Which of 8 crystals with the Heusler structure has a volume per atom of 10.8 Å³, to within 0.1 Å³? To answer this, the volume per atom is calculated for individual candidates in turn, using LDA in VASP.

For all candidates, the mean atomic mass is available in advance, as given in the following table.

| candidate | mean atomic mass (u) |
|---|---|
| LiGa2Au | 86 |
| LiGa2Rh | 62 |
| LiGa2Co | 51 |
| AlFeCo2 | 50 |
| Ni2PdSn | 86 |
| Al2CoPt | 77 |
| AlNi2Mo | 60 |
| LiGa2Ir | 85 |

Among crystals with the Heusler structure, a higher mean atomic mass has in earlier results mostly gone with a larger volume per atom. The choice of candidates is guided accordingly.

The search begins with LiGa2Rh. Its volume per atom is calculated as 13.1 Å³. The result lies above the target, so AlFeCo2 is taken next because of its lower mean atomic mass of 50 u. It gives 10.8 Å³. This is the crystal that was sought, and the search ends.